This section asks what biaxial strain in its plane brings the minimum direct gap of In2SeS (single layer) to 1.54 eV. A tolerance of 0.03 eV applies, and the calculations use PBE in FLEUR MaX-R8.1. The atomic positions and cell shapes had been optimised with r2SCAN in advance. Runs can be carried out at -1.2, 0, +1.2 and +2.4 %, and at no other setting.

The initial run is made at 0 % and gives 1.73 eV.

The target lies below this value. A second run at +2.4 % is needed to see which way the value moves. It returns 1.35 eV.

A linear estimate from the last two results points to about +1.2 %. The closest setting that can be used is +1.2 %. It yields 1.53 eV.

The target of 1.54 eV is thus met within the tolerance. The search ends after three runs.